## Finding the biaxial strain in the (111) plane that gives Fe (bcc) a set Fermi velocity

Task: find the biaxial strain in the (111) plane at which Fe (bcc) has a Fermi velocity of 4.092 ×10⁵ m/s ± 0.007 ×10⁵ m/s, using PBEsol in Quantum ESPRESSO. The available settings are 0, +1.5, +3 and +4.5 %, and no others.

Starting point: 0 %, giving 4.184 ×10⁵ m/s.

The first run used an end setting of the range and its result was too high, so only settings on one side remain. The next is +1.5 %, which gives 4.090 ×10⁵ m/s. That meets the target 4.092 ×10⁵ m/s within the tolerance. Search complete after two runs.